The aim of this part of the work was to locate the pressure for which the density of GaInN2 (P3m1) equals 6.713 g/cm³ within a tolerance of 0.020 g/cm³. The calculations were carried out with PBE in Quantum ESPRESSO 7.5. Since runs are possible only at 0, 2, 4, 6 and 8 GPa, the answer is restricted to these values.

An initial calculation at 0 GPa yields 6.375 g/cm³.

It is known that pressure raises the density. As the current result was too low, this pointed to 2 GPa as the next setting, and the run there gave 6.465 g/cm³.

Drawing a straight line through the last two points suggests that the target is reached at roughly 7.5 GPa. At the nearest available setting, 8 GPa, the calculation yields 6.707 g/cm³.

The result is thus within the tolerance, and the search concluded after three runs in total.